**Tuning the density of HgO2 (Pa-3) by pressure**

The question addressed here is what pressure gives HgO2 (Pa-3) a density of 10.512 g/cm³, allowing a deviation of 0.060 g/cm³. It is answered by calculations with PBEsol in the unnamed code. Calculations are available only at 0, 5, 10 and 15 GPa.

The search begins at 0 GPa, where the result is 9.354 g/cm³. So far the value is too low. It is known that pressure raises the density. The search therefore continues with 10 GPa, and the result is 10.187 g/cm³.

A straight line through the last two runs reaches the target at about 13.9 GPa. The nearest available setting, 15 GPa, gives 10.512 g/cm³. This value meets the target within the tolerance, and the search is therefore complete.